Target: a density of 3.803 g/cm³ for Mg3Ti2O7 (Cmc2_1), within 0.009 g/cm³. To get there, the biaxial strain in the (001) plane is changed and each run is calculated in VASP 6.6.1 with PBEsol. The available settings are -1.2, 0, +1.2 and +2.4 %, and no others can be run.

Starting at 0 %, the calculation gives 3.866 g/cm³.

So far the value is too high. Known from physics: stretching a crystal usually lowers its density. Next run uses +2.4 % and gives 3.750 g/cm³.

A straight line through the last two runs reaches the target at about +1.3 %. The nearest available setting is +1.2 %, which gives 3.807 g/cm³.

This meets the target of 3.803 g/cm³. Search ends.